At which share of Ge replaced by C does the maximum zone-centre vibration frequency of SiGe (zinc blende) come to 570 cm⁻¹, within 20 cm⁻¹? PBEsol calculations in VASP were used to find out. Runs were restricted to 0, 25, 50, 75 and 100 %.

Run one was done at 75 % and gave 650 cm⁻¹. The result exceeded the target, and a single run did not show which way to go. A second run at 50 % gave 616 cm⁻¹. A straight-line estimate through the last two results gave roughly 16 %. Rounded to the nearest available setting, 25 %, this yielded 569 cm⁻¹. This was within the tolerance, and the search ended after three runs.